We ask at which pressure the density of SiC (zinc blende) reaches 3.262 g/cm³, within 0.006 g/cm³. We answer this with PBEsol calculations in VASP. Calculations are available only at 0, 3, 6 and 9 GPa.

We begin with 0 GPa, which gives 3.215 g/cm³.

The current result is too low. It is known that pressure raises the density. This points to 3 GPa, which yields 3.258 g/cm³. With this result inside the tolerance, the search stops.